A screen of crystals that contain titanium for a target mean nearest-neighbour distance

The search covers 11 crystals that contain titanium. Its aim is a mean nearest-neighbour distance of 2.692 Å, within 0.030 Å. Each step is one calculation with LDA in SIESTA.

The candidates and their known mean atomic masses are listed below.

```
candidate          mean atomic mass (u)
Ti2Al9NiPt3 (R3)                   65.5
Ti2O3 (R-3c)                       28.7
Ti2Ta (P3m1)                       92.2
TiVO4 (Pmc2_1)                     27.1
TiO2 (C2/m)                        26.6
TiNbIr2O8 (Imm2)                   54.4
BaCa2Ti3O9 (Cmmm)                  33.7
Hf4TiN5 (I4/mmm)                   83.2
Ti2NbVS8 (Pmmm)                    41.3
Zr2HfTiO8 (Pm)                     44.7
TiIr7 (Fm-3m)                     174.2
```

Earlier results for crystals that contain titanium show a trend. Those with a higher mean atomic mass mostly have a larger mean nearest-neighbour distance. This guides the choice of candidate.

Candidate one is BaCa2Ti3O9. The calculated value is 2.066 Å. A result that is too low calls for a higher mean atomic mass. The candidate Ti2Ta has 92.2 u. It yields 2.706 Å. This crystal meets the target of 2.692 Å. The search ends here.